Finding the pressure that gives BaSrZrHfO6 (P2/m) a chosen minimum direct gap

At which pressure does the minimum direct gap of BaSrZrHfO6 (P2/m) reach 3.609 eV, within 0.002 eV? Calculations with RPBE in SIESTA 5.4.2 answer this. The search is limited to the settings 0, 2, 4, 6 and 8 GPa, since runs are possible there and nowhere else.

The search starts at 0 GPa. The result is 3.466 eV. The first result, from a setting at the edge of the range, falls short of the target. What is left lies on one side of that setting. The run with 2 GPa follows, and its result is 3.511 eV.

A linear estimate from the last two runs points to about 6.4 GPa. The closest setting on offer is 6 GPa. It gives 3.606 eV. The last step went the right way but not far enough. The next run, further on at 8 GPa, gives 3.610 eV. That lies within the tolerance around the target of 3.609 eV. The search stops here.